Using PBE+D2 in Quantum ESPRESSO, I searched for the pressure at which ScAl3 (Cu3Au type) has a minimum optical phonon frequency of 263.88 cm⁻¹, within 2.00 cm⁻¹. The available runs are at 0, 2.5, 5 and 10 GPa, and computing at any other setting was not possible.

First try: 0 GPa, which gives 214.05 cm⁻¹.

With the first run at the end of the range already too low, the search could only move one way. Running 5 GPa gave 241.67 cm⁻¹.

Linearly, the last two runs point to about 9.0 GPa. I used 10 GPa, the nearest setting, and got 263.97 cm⁻¹.

That is within tolerance of the target, so the search stops here.